Which biaxial strain in the (001) plane gives Nb6As5P (C2) a volume per atom of 18.24 Å³, to within 0.06 Å³? We find out by calculating with PBE in CP2K 2026.2. The settings we can actually compute are 0, +1, +2 and +3 %, and that is the full list.

Our first try is at 0 %, and it comes out at 17.50 Å³. Right now we are too low. Here the physics helps: stretching a crystal usually gives it more volume. That points us to +1 %, which gives 17.78 Å³. If we draw a straight line through the last two points, it reaches the target near +2.6 %. We run the closest available setting, +3 %, and get 18.35 Å³. With the target trapped between +1 % and +3 %, we run +2 % next, which gives 18.06 Å³. No setting does the job. The neighbours +2 % and +3 % bracket 18.24 Å³, but both miss the tolerance. Of the two, +3 % gets nearest, with 18.35 Å³. Interpolating linearly between them, we would hit 18.24 Å³ at about +2.6 %.

This table collects the runs described above, in the order we did them.

\begin{tabular}{lr}
\hline
strain (\%) & volume per atom (Å³) \\
\hline
0 & 17.50 \\
1 & 17.78 \\
3 & 18.35 \\
2 & 18.06 \\
\hline
\end{tabular}